## Protocol: setting the strain normal to the plane of ZrHfO4 (P-4m2) through the biaxial strain in the (001) plane

We look for the biaxial strain in the (001) plane that brings the strain normal to the plane of ZrHfO4 (P-4m2) to 0.3 % within 0.1 %, calculating with PBEsol in Quantum ESPRESSO. The possible settings for a run are limited to -1.5, -0.75, +0.75 and +1.5 %, so the answer has to be found among these values.

A first calculation at −1.5 % returns 0.7 %. So far the result is too high. It is known that a crystal that is stretched in a plane usually gets thinner across it. The search therefore continues with −0.75 %, and the calculation returns 0.3 %. At −0.75 %, with 0.3 %, the target is met, after two runs in total.